The aim was to find the biaxial strain in the (100) plane at which the density of BPO4 (I-4) reached 2.67 g/cm³, within 0.01 g/cm³. This was answered with PBEsol calculations in Quantum ESPRESSO 7.5. No runs were possible between or beyond the listed settings, which were -1.5, 0, +1.5 and +3 %.

A first run at 0 % gave 2.75 g/cm³.

With the value so far too high, the search moved to the side indicated by the physics, because stretching a crystal usually lowers its density. The run at +3 % gave 2.59 g/cm³.

From the last two runs, a linear estimate pointed to about +1.5 %. At +1.5 %, the nearest setting available, the result was 2.67 g/cm³.

This was within the tolerance, and the search ended after three runs.